### Finding the biaxial strain in the plane normal to [111] at which InSb (zinc blende) reaches a target pressure

The aim is the biaxial strain in the plane normal to [111] that brings the pressure of InSb (zinc blende) to 0.9 GPa, within 0.1 GPa. Calculations with PBE in the unnamed plane-wave code answer this. Calculations are available only at -2.5, -2.08, -1.67, -1.25, -0.83, -0.42, +0.83, +1.25, +1.67 and +2.08 %.

The calculation at +2.08 % comes first and gives −1.0 GPa.
The current value is too low, and stretching a crystal lowers the pressure in it. Accordingly, +1.25 % is tried next and yields −0.6 GPa.
From a straight line through the last two results, the target lies at about −1.86 %. We run at −1.67 %, the nearest setting available, and obtain 0.9 GPa.
The result matches the target of 0.9 GPa within tolerance, and no further runs are needed.

For reference, the complete sequence of runs is tabulated below.

| strain (%) | pressure (GPa) |
|---|---|
| 2.08 | −1.0 |
| 1.25 | −0.6 |
| −1.67 | 0.9 |